We are looking for a crystal among 11 crystals that contain niobium whose shear modulus is 73 GPa, to within 4 GPa. Each candidate is calculated with PET-OMat-S in UPET 0.3.1, one after the other.

Below are the values of formation energy for all candidates, as obtained in earlier calculations.

| candidate | formation energy (eV/atom) |
|---|---|
| HfNbSi (Ima2) | −0.6557 |
| ZrNbSi2 (Pmmm) | −0.4255 |
| ZrTi3Nb2N6 (P3m1) | −1.4822 |
| Ti3TaNb4Ru8 (P4mm) | −0.4087 |
| HfNb2WN4 (P2/m) | −0.8792 |
| TaNbMoP3 (Amm2) | −0.8445 |
| TaNbMo2P4 (Imm2) | −0.7932 |
| ZrNbSiB (R3m) | −0.4970 |
| Nb3AlAgMo3 (Pmm2) | 0.0539 |
| TaNb5N6 (Amm2) | −1.1559 |
| HfNb3N4 (C2/c) | −1.2525 |

Within crystals that contain niobium, earlier results link a higher formation energy to a lower shear modulus in most cases. This relation shapes the choice of candidates. Our first calculation was for TaNbMoP3. Its shear modulus is 122 GPa. Too high. We therefore moved to a higher formation energy and took Ti3TaNb4Ru8, with −0.4087 eV/atom. It yields 77 GPa. This crystal meets the target within the tolerance, so no further candidates were needed after two runs.